### Finding the biaxial strain in the (0001) plane that sets the mean nearest-neighbour distance of AlBPN (P3m1)

For AlBPN (P3m1) we seek the biaxial strain in the (0001) plane that brings its mean nearest-neighbour distance to 1.7457 Å, allowing a tolerance of 0.0020 Å. The calculations are run with PBEsol in VASP 6.6.1. Runs are available at -3, -2, -1 and 0 % only, so the answer must be sought among these settings.

At 0 % the calculation gives 1.7665 Å. It is known that stretching a crystal usually moves its atoms apart. With the present result too high, that points us towards −2 %, and the calculation there gives 1.7508 Å. A linear estimate from the last two runs puts the target at roughly −2.6 %. The nearest setting we can use is −3 %, and there the result is 1.7427 Å. The neighbouring settings −3 % and −2 % give results on either side of the target of 1.7457 Å, and neither is within the tolerance. Of the two, −3 % comes closer, with 1.7427 Å. If the result varied linearly between them, the target would be reached at about −2.6 %.